**Search over biaxial strain in the (001) plane for the wanted band gap of Y2C3N6 (C2/m)**

This part of the work searches over biaxial strain in the (001) plane for Y2C3N6 (C2/m) until its band gap matches 2.55 eV to within 0.01 eV, using N12 calculations in VASP. The crystal structures were relaxed beforehand with r2SCAN. Runs are only possible at -2.4, -1.2, 0, +1.2 and +2.4 %.

The first run, at 0 %, gives 2.52 eV. That is too low, and one run doesn't tell us which way to go, so we tried −2.4 % next. It gives 2.42 eV. From the last two points, a straight line hits the target at roughly +0.7 %. The closest setting on offer is +1.2 %, with a result of 2.56 eV. That is within the tolerance, so the search ends here after three runs.